At what strain along [0001] under uniaxial stress does the volume per atom of CoNi4Si10 (R-3m) reach 13.26 Å³, to within 0.01 Å³? This question is addressed here by calculations with PBE in SIESTA 5.4.2. The set of settings at which calculations were possible is limited to -3, -2, -1 and 0 %.

The starting point is 0 %, for which the calculation returns 13.40 Å³. Given that the present result is too high, and given that stretching a crystal usually gives it more volume, the appropriate next setting is -1 %. It gives 13.33 Å³.

Drawing a straight line through the two most recent results suggests about -2.0 %. The run is therefore made at -2 %, the nearest available setting, and yields 13.26 Å³. The result is therefore within the tolerance, and the search concludes.